### Tuning the ionisation energy of HfO2 (P4_2/nmc) by thickness of a film with (100) faces

At which thickness of a film with (100) faces does the ionisation energy of HfO2 (P4_2/nmc) come to 6.882 eV, within 0.010 eV? I settle this with HSE06@PBE calculations in GPAW. I took the crystal structures from a previous relaxation with PBEsol. The set of settings I can compute is fixed to 3.6, 7.1, 10.7 and 14.2 Å, and no other setting can be checked.

At 3.6 Å, the first calculation yields 7.250 eV. I began at the extreme setting of the range. That result was above the target, which leaves only the settings on one side. With 7.1 Å I get 6.979 eV. The direction was right, but the step too short. At 14.2 Å, further on, the result is 6.879 eV. That meets the target of 6.882 eV within the tolerance, and the search ends after three runs.